In this example we search for a value of the strain along [110] under uniaxial stress. At that value, the density of WMoSi4 (P4/mmm) should be 8.08 g/cm³, give or take 0.01 g/cm³. We use PBEsol in VASP for every run. Keep in mind that only a few settings are available. They are -1, 0, +1 and +2 %.

First we try 0 %. We obtain 8.14 g/cm³. The current value is too high. Here the physics helps, since stretching a crystal usually lowers its density. The next setting is therefore +2 %. It gives 8.02 g/cm³. The last two runs define a straight line. That line hits the target near +1.0 %. We run at +1 %, the nearest setting, and obtain 8.08 g/cm³. This result is within the tolerance. No more runs are needed.